I need the pressure at which Se (P3_221) has a volume per atom of 23.91 Å³, with a tolerance of 0.07 Å³. To find it I ran PET-OMat-S+D3(BJ) calculations in UPET at several settings. Runs are available only at 0, 0.5, 1 and 1.5 GPa.

At 1 GPa the result is 24.27 Å³. Status: the value is too high. From physics, pressure lowers the volume per atom. I therefore ran 1.5 GPa next, which returned 23.87 Å³.

That meets the target within tolerance. I ended the search after two runs. By interpolation, the setting for exactly 23.91 Å³ is close to 1.450 GPa.